Screening of crystals that contain magnesium for longitudinal speed of sound

For 11 crystals that contain magnesium, the question is which one reaches a longitudinal speed of sound of 4.933 km/s within 0.100 km/s. One candidate after another is calculated with MACE-MPA-0, using MACE 0.3.16.

Known values of the mean atomic mass for all candidates appear in the table below.

| candidate | structure | mean atomic mass (u) |
|---|---|---|
| MgZn5TeSe3S2 | Pm | 65 |
| Mg2TeS | R3m | 52 |
| Mg2GaCuTe4 | I-42m | 87 |
| MgSnS3 | Cm | 48 |
| Mg3Sn3Se2S4 | P2/m | 60 |
| MgZn2Cd3O6 | P31m | 49 |
| MgZn3Sn2O8 | R-3m | 42 |
| YMg | CsCl type | 57 |
| MgHg3S2O2 | P3m1 | 90 |
| MgAgP | Pnma | 54 |
| MgZn3Si4O12 | C2 | 26 |

Previous results show a trend within crystals that contain magnesium: a higher mean atomic mass mostly goes with a lower longitudinal speed of sound. The search uses this to choose.

As a starting point, MgZn3Sn2O8 is calculated, giving a longitudinal speed of sound of 6.178 km/s. This is too high, so a crystal with a higher mean atomic mass comes next: MgZn5TeSe3S2, whose mean atomic mass is 65 u. It gives 4.227 km/s. From a straight line through the two latest points, a mean atomic mass of about 57 u is expected to meet the target. Next comes YMg, whose mean atomic mass of 57 u is the closest available, with a result of 4.861 km/s. In total three runs were needed to find the crystal that was looked for.